At which strain along [001] under uniaxial stress does the volume per atom of GaAlAs2 (P-4m2) reach 22.96 Å³, within 0.01 Å³? r2SCAN calculations in VASP 6.6.1 are used to find out. Runs are restricted to -0.8, 0, +0.8 and +1.6 %, with no intermediate settings possible.

The first run, at 0 %, gives 22.81 Å³. The current value is too low. It is known that stretching a crystal usually gives it more volume. Accordingly, +1.6 % comes next and yields 22.96 Å³. The search ends at +1.6 %, which gives 22.96 Å³ and so meets the target.